The aim is to find the biaxial strain in the (001) plane at which K2PtBr4 (P4/mmm) has a strain normal to the plane of -0.98 %, within 0.10 %. Each run is a PBEsol calculation in CP2K. The search is limited to the settings -2, -1, +1 and +2 %, since runs are possible there and nowhere else.

Starting at +2 %, the calculation gives -1.20 %. The current result is too low, and a crystal that is stretched in a plane usually gets thinner across it. The search therefore continues with +1 %, which gives -0.62 %. Among the available settings, none hits the target. The results for +1 % and +2 % bracket -0.98 %, and these two settings are neighbours. The better of them is +2 %, with -1.20 %. By linear interpolation, the target would be reached at roughly +1.6 %.